For CdTe (wurtzite), the task is to find the biaxial strain in the (0001) plane at which the volume per atom equals 34.65 Å³ to within 0.04 Å³. The runs below are PBEsol calculations done in VASP. The set of allowed settings is limited to -1, -0.5, 0, +0.5 and +1 %.

At 0 %, the first run gives a value of 34.23 Å³.
To correct a value that is too low, we use the fact that stretching a crystal usually gives it more volume. This leads to +1 %, and the run gives 34.65 Å³.
With this result close enough to 34.65 Å³, the search ends after two runs.